PBEsol calculations with GPAW 26.7.0 locate the pressure giving CdSe (wurtzite) a minimum direct gap of 0.58 eV (tolerance 0.01 eV). The accessible settings are restricted to 0, 1, 2 and 4 GPa.

The first run, at 0 GPa, gives 0.54 eV. An end setting was tried first, and its result fell below the target. Settings on one side are left, so 2 GPa is run next, yielding 0.61 eV. A linear estimate from the last two runs points to about 1.1 GPa. We run the nearest setting, 1 GPa, and obtain 0.58 eV. This is within tolerance, and the search ends.

Runs are summarized below in the sequence in which they were carried out.

| pressure (GPa) | minimum direct gap (eV) |
|---|---|
| 0 | 0.54 |
| 2 | 0.61 |
| 1 | 0.58 |